## Searching crystals of space group Fm-3m that contain iodine for a chosen band gap

We look for a crystal with a band gap of 1.2 eV within 0.1 eV among 9 crystals of space group Fm-3m that contain iodine. Each candidate gets its own HSE06 calculation in VASP. We take the crystal structures from an earlier relaxation with PBE. We start from the known mean atomic mass of all candidates:

| candidate | mean atomic mass (u) |
|---|---|
| K3ScI6 | 92.4 |
| CsTlI3 | 143.6 |
| Li2LuInI6 | 106.5 |
| Cs2CuAsI6 | 116.6 |
| Rb2InAuI6 | 124.4 |
| Cs3ScI6 | 120.5 |
| K2PtI6 | 115.0 |
| Cs2InCuI6 | 120.6 |
| Cs2SnI6 | 127.3 |

We let earlier results guide the choice: for crystals of space group Fm-3m that contain iodine, the band gap is mostly smaller where the mean atomic mass is higher.

The search begins with Cs2CuAsI6 and obtains 0.6 eV.

We need a lower mean atomic mass and take K2PtI6, with 115.0 u. It returns 1.2 eV.

That matches the target 1.2 eV within the tolerance, and the search stops at this crystal after two runs.